Selecting from crystals that contain sulfur by bulk modulus

Exercise: which of 12 crystals that contain sulfur has a bulk modulus of 24.88 GPa, within 2.00 GPa? The bulk modulus is calculated one candidate at a time with PET-MAD-S 1.6+D3(BJ) in UPET.

Earlier calculations give the following values of formation energy for the candidates.

```
candidate     structure  formation energy (eV/atom)
Zn2GeSe2S2        P-42m                       -0.71
Sn4Te3SeS4         P3m1                       -0.35
Ga2In2TeSeS2         P3                       -0.61
ZrSn3Se4S4         P3m1                       -0.79
ZnAlInS4            I-4                       -1.09
MgZn4Se2S3          R3m                       -1.09
AlInS3              R32                       -1.05
NbReMo2S8            Pm                       -1.03
Ga4Tl4Se7S           Pm                       -0.48
AlPSe2S2            P-4                       -0.62
GeSnSeS3           P3m1                       -0.39
W2TeS3            P-3m1                       -0.72
```

In earlier results for crystals that contain sulfur, crystals with a higher formation energy mostly have a lower bulk modulus. This rule, which applies to crystals that contain sulfur, directs the search.

1. A first calculation, for ZrSn3Se4S4, yields a bulk modulus of 38.50 GPa.
2. The result exceeds the target. We therefore choose Ga2In2TeSeS2, whose formation energy is higher (-0.61 eV/atom), and obtain 24.38 GPa.

The condition is satisfied, and the search is complete after two runs.